## Density of states near the Fermi level as a selection criterion for crystals that contain antimony

The task is to find, among 11 crystals that contain antimony, one with a density of states near the Fermi level of 0.412 states/eV per atom to within 0.010 states/eV per atom. Candidates are calculated one by one with PBEsol in GPAW.

The mean nearest-neighbour distance of each candidate is known from earlier calculations and is listed below.

| candidate | structure | mean nearest-neighbour distance (Å) |
|---|---|---|
| LaSb2 | Cmcm | 3.1587 |
| Zr3Nb3SnSb | R3 | 2.7641 |
| Al3SbPN | P3m1 | 2.1813 |
| Cu3SbS4 | I-42m | 2.2925 |
| Cu2SnSb | Cmmm | 2.8952 |
| CuAuSb | P4/nmm | 2.6140 |
| Ba2AuSbS4 | Pmmm | 2.7345 |
| CoSbTe2S2 | P-6m2 | 2.6812 |
| AlInSbN | P3m1 | 2.1566 |
| SbO2 | P4_2/mnm | 2.1252 |
| FeSb2 | Pnnm | 2.5242 |

Within crystals that contain antimony, earlier work shows that a higher density of states near the Fermi level is mostly found together with a larger mean nearest-neighbour distance, and candidates are chosen accordingly.

AlInSbN is taken first. Its density of states near the Fermi level is 0.240 states/eV per atom. The result falls short of the target. The next candidate is therefore Cu3SbS4, whose mean nearest-neighbour distance is larger at 2.2925 Å, and it yields 0.256 states/eV per atom. With the result below the target, FeSb2 follows, having a mean nearest-neighbour distance of 2.5242 Å, which is larger. Its result is 0.507 states/eV per atom. Outcome: no match found. The results gathered, taken together with the rule that steered the search, place the mean nearest-neighbour distance of the wanted crystal between 2.2925 Å and 2.5242 Å. No remaining candidate has a mean nearest-neighbour distance in that interval. Closest result: FeSb2, with 0.507 states/eV per atom.